My question here is which of 9 crystals that contain lead reaches an elastic constant C11 of 294 GPa, with a tolerance of 9 GPa. I answered it by calculating candidates one after another with MACE-MPA-0 in MACE.

The table below gives the volume per atom for each candidate, as obtained in earlier calculations.

| candidate | structure | volume per atom (Å³) |
|---|---|---|
| NbAlPb2O6 | P4/mmm | 12.81 |
| MnCo2Pb | Heusler | 14.50 |
| TaPb2BiO6 | R-3 | 15.62 |
| Mo5Ge6Pb | P3m1 | 19.35 |
| LiOsPb2O6 | Fm-3m | 12.94 |
| ZrHfPb2O6 | P4/mmm | 14.64 |
| Ru4Si3Pb | R3 | 15.00 |
| SiGePbC | P3m1 | 19.97 |
| Zn5PbTe5Se | P3m1 | 31.25 |

My choice is guided by earlier results for crystals that contain lead, in which those with a larger volume per atom mostly show a lower elastic constant C11.

1. A first calculation, for TaPb2BiO6, gives 148 GPa.
2. The result is below the target. Moving to a smaller volume per atom, I took NbAlPb2O6, at 12.81 Å³, which gives 294 GPa.

This is the crystal I was looking for, so the search ends here, after two runs.